# Identifying a crystal with a specified band gap among crystals of space group Amm2

We sought the crystal among 12 crystals of space group Amm2 whose band gap is 2.49 eV, within 0.10 eV. The band gap was calculated for one candidate at a time with rSCAN in VASP. Previous calculations give the mean nearest-neighbour distance of all candidates. They are summarised in the table that follows.

| candidate | mean nearest-neighbour distance (Å) |
|---|---|
| BaTiO3 | 2.07 |
| Cu2Ag3AuSn2 | 2.78 |
| BaSrHf2O6 | 2.23 |
| TaPb2BiO6 | 2.07 |
| AlIn3O4 | 2.01 |
| Al3InO4 | 1.93 |
| Cd2TeSe | 2.75 |
| Pd3Pt3Si2Ge | 2.45 |
| TaCr2WP4 | 2.37 |
| Al4As3P | 2.42 |
| NaLaTi2S6 | 2.43 |
| Mg2Cd2SeS3 | 2.49 |

For crystals of space group Amm2, earlier results indicate that the band gap is mostly smaller where the mean nearest-neighbour distance is larger. The choice of candidates follows this trend.

We started with TaPb2BiO6, which gave 1.87 eV.

The last result fell short of the target. We therefore moved to a smaller mean nearest-neighbour distance and calculated Al3InO4 (1.93 Å), obtaining 2.43 eV.

It is therefore the crystal that was looked for. The search required two runs.